Volume per atom of MgZnO2 (P3m1) as a function of biaxial strain in the (0001) plane

Target: a volume per atom of 12.023 Å³ for MgZnO2 (P3m1), to within 0.006 Å³. Variable: biaxial strain in the (0001) plane. Calculations: PBEsol, VASP. Calculations are available only at 0, +1, +2 and +3 %.

An initial calculation at 0 % gives 11.856 Å³. The result is too low. The next setting, +2 %, was taken on the side indicated by the fact that stretching a crystal usually gives it more volume. It gave 12.007 Å³. The target has not yet been reached in this direction. At +3 %, further on, the value is 12.022 Å³. This satisfies the tolerance for the target value 12.023 Å³, and the search ends after three runs.